**Identifying a crystal with the target formation energy among crystals of three elements**

Which of 16 crystals of three elements has a formation energy of -1.10 eV/atom within 0.05 eV/atom? The formation energy is calculated with PBE+D3(BJ) in GPAW, one candidate at a time.

The known mean atomic mass of the candidates is as follows:

<table>
<tr><th>candidate</th><th>mean atomic mass (u)</th></tr>
<tr><td>NbSeO (P6_3mc)</td><td>62.63</td></tr>
<tr><td>Bi2TeSe (P3m1)</td><td>156.13</td></tr>
<tr><td>HfVS4 (P-6m2)</td><td>59.61</td></tr>
<tr><td>Bi2PSe3 (P3m1)</td><td>114.31</td></tr>
<tr><td>PdPt3Te4 (Cm)</td><td>150.26</td></tr>
<tr><td>SnTeS (R3m)</td><td>92.79</td></tr>
<tr><td>InAuO2 (P3m1)</td><td>85.95</td></tr>
<tr><td>CdSnO2 (P4mm)</td><td>65.78</td></tr>
<tr><td>InSb3Te6 (Cm)</td><td>124.57</td></tr>
<tr><td>HfSnS4 (C2/m)</td><td>70.91</td></tr>
<tr><td>TiWSe4 (Pmma)</td><td>91.27</td></tr>
<tr><td>Re2SeS3 (Pm)</td><td>91.26</td></tr>
<tr><td>GeSbSe (Pnna)</td><td>91.12</td></tr>
<tr><td>Pt3Se4S2 (P-3m1)</td><td>107.25</td></tr>
<tr><td>AlCuI4 (C2/m)</td><td>99.69</td></tr>
<tr><td>HfTi3S8 (P-3m1)</td><td>48.21</td></tr>
</table>

Previous results for crystals of three elements link a higher mean atomic mass mostly to a higher formation energy, and the choice is based on this. For the first candidate, NbSeO, the formation energy is -1.47 eV/atom. The value falls short of the target, so InAuO2, with a higher mean atomic mass of 85.95 u, comes next and gives -0.42 eV/atom. A linear estimate from the last two results places the target at a mean atomic mass of about 70.85 u. The closest remaining candidate is HfSnS4, at 70.91 u, which gives -1.07 eV/atom. The search therefore ends here, with this crystal as the one sought.